The goal is a mean nearest-neighbour distance of 2.666 Å for Mo2Te3Se (Imm2), within 0.001 Å. The setting varied is the biaxial strain in the (010) plane. Calculations use rev-vdW-DF2 in Quantum ESPRESSO. Calculations are restricted to the settings -1, 0, +1 and +2 %.

A first calculation is made at 0 %. It returns 2.673 Å.

The current value is too high. It is known that stretching a crystal usually moves its atoms apart. The search therefore moves to −1 %, which gives 2.667 Å. The result 2.667 Å at −1 % meets the target. In total, two runs were made.